Target: a band gap of 3.27 eV within 0.20 eV, among 12 crystals that contain barium. Each candidate is calculated in turn with PBE0 in VASP. Structures were relaxed beforehand with LDA. Candidates and their known mean atomic mass:

| candidate | structure | mean atomic mass (u) |
|---|---|---|
| BaSrZrTiO6 | Pmm2 | 46.00 |
| BaCuSF | P4/nmm | 62.98 |
| BaSrZrTiO6 | F-43m | 46.00 |
| BaCO3 | R32 | 39.47 |
| BaSrTi2O6 | Fm-3m | 41.67 |
| BaSrTiSnO6 | Pmm2 | 48.75 |
| Ba6SnPbO2 | P4/mmm | 118.19 |
| Ba2HfTiO6 | Pmm2 | 59.70 |
| BaCuTeF | P4/nmm | 86.87 |
| BaTiO3 | P4mm | 46.64 |
| BaCO3 | P6_3/mmc | 39.47 |
| BaS2 | C2/c | 67.15 |

The search is guided by earlier results for crystals that contain barium: where the mean atomic mass is higher, the band gap is mostly smaller.

First candidate: BaCuTeF, 2.51 eV.

Since the result falls short, the next pick has a lower mean atomic mass: BaS2 at 67.15 u, yielding 3.34 eV.

Match found after two runs: this crystal meets 3.27 eV within tolerance.